For HfO2 (P4_2/nmc), we want a density of 10.3 g/cm³ (within 0.2 g/cm³) and ask which share of Hf replaced by Ti gives it. Calculations with MACE-MPA-0 in MACE were used to find out. Our choice was restricted to the settings we could actually run, which were 0, 25, 50 and 75 %.

At 25 %, the result is 8.9 g/cm³. The value is below the target, but from a single run we do not know in which direction to move. A second run at 50 % gives 7.4 g/cm³. Drawing a straight line through the last two results puts the target near 2 %, so we ran the closest available setting, 0 %, and got 10.4 g/cm³. This meets the target of 10.3 g/cm³ within the tolerance, which ends the search.